This search goes through 11 crystals that contain calcium, calculating one elastic constant C44 at a time with SevenNet-0 in SevenNet, until one comes within 2 GPa of 63 GPa.

The formation energy of each candidate is known from earlier calculations and is listed below.

```
candidate	structure	formation energy (eV/atom)
Ca2Eu2As2O	I4/mmm	-1.760
Ca2AuBrO2	R-3m	-2.084
Ca3GeN	Pm-3m	-0.789
Ca3GeP	Pm-3m	-0.665
Ca3SeO2	P-3m1	-2.477
Ca2TiRuO6	Fm-3m	-2.424
CaInAsO	P6_3mc	-1.410
SrCa6Pb	P4/mmm	-0.154
CaCuS2	P4/mmm	-0.964
Ca2Hg3Si	R-3m	-0.283
Ca2ZrTiO6	P4/mmm	-3.086
```

Earlier results for crystals that contain calcium show that those with a higher formation energy mostly have a lower elastic constant C44. We use this to guide the choice of the next candidate.

First, we calculate SrCa6Pb. The result is 8 GPa. Since the result is below the target, we look for a lower formation energy. Ca3SeO2, at −2.477 eV/atom, gives 48 GPa. That is too low. Moving to a lower formation energy, we take Ca2ZrTiO6, whose formation energy is −3.086 eV/atom. Its result is 72 GPa. The search ends without finding the crystal. As the rule guiding the search and the results so far suggest, its formation energy should be between −3.086 eV/atom and −2.477 eV/atom. No candidate that has not yet been tried lies in this interval. Of the crystals computed, Ca2ZrTiO6 gave the closest value, 72 GPa.